There are 10 crystals that contain molybdenum. We need one with a density of states near the Fermi level of 0.329 states/eV per atom within 0.030 states/eV per atom. Each candidate is run separately with PBEsol in the unnamed plane-wave code. The candidates and their volume per atom, as found in earlier calculations, are as follows.

```
candidate  structure  volume per atom (Å³)
TaMoCS          P3m1                  12.6
ZrW2MoN2        Amm2                  13.0
TaNbMoC3        I4mm                  10.7
NiMo            R-3m                  13.0
Ta3Mo           Cmcm                  17.0
NbMoSi          Fmmm                  15.1
TaPt2Mo5       P-4m2                  15.5
Ta2Mo3        I4/mmm                  16.1
W3Mo2N5        P-6m2                  10.0
V3MoN4         P-6m2                   8.7
```

In earlier results for crystals that contain molybdenum, volume per atom and density of states near the Fermi level mostly rise together. A larger volume per atom points to a higher density of states near the Fermi level. The next candidate is picked on that basis.

Run 1 is TaNbMoC3. The density of states near the Fermi level comes out at 0.386 states/eV per atom. Too high, so we look for a smaller volume per atom. W3Mo2N5 has 10.0 Å³. It gives 0.562 states/eV per atom. The result for W3Mo2N5 moved away from the target, against the rule of thumb. The volume per atom does not decide alone. The search continues. Since the value exceeds the target, the search turns to a crystal with a smaller volume per atom, namely V3MoN4 (8.7 Å³). The result is 0.324 states/eV per atom. The target was 0.329 states/eV per atom. This crystal meets it, so the search stops.